This search looks among 11 crystals of space group Pm-3m that contain oxygen for one with a shear modulus of 36.14 GPa, within 3.00 GPa. Candidates are calculated one by one with PET-OMat-S in UPET 0.3.1. The table below shows the volume per atom for each candidate. The values come from earlier calculations.

| candidate | volume per atom (Å³) |
|---|---|
| Ca3TaO4 | 12.96 |
| SrEu3O4 | 16.72 |
| NbO | 12.90 |
| SrCo3O4 | 12.12 |
| SrCd3O4 | 14.65 |
| MnCd3O4 | 13.18 |
| Mg3ZnO4 | 9.79 |
| Cd3CoO4 | 12.90 |
| Ba3SrO4 | 21.14 |
| SbO | 16.95 |
| CdSn3O4 | 15.98 |

Among crystals of space group Pm-3m that contain oxygen, a larger volume per atom mostly goes with a lower shear modulus. This follows from earlier results and guides the search.

The search begins with SrCo3O4. Its shear modulus is 64.27 GPa. Since the value is too high, we move to a larger volume per atom. The candidate is SrCd3O4 (14.65 Å³), which gives 49.47 GPa. A straight line through the last two points suggests a volume per atom of about 16.93 Å³. The candidate left that comes nearest is SbO, with 16.95 Å³. It gives 36.45 GPa. The result for SbO is 36.45 GPa, which meets the target of 36.14 GPa. The search needed three runs.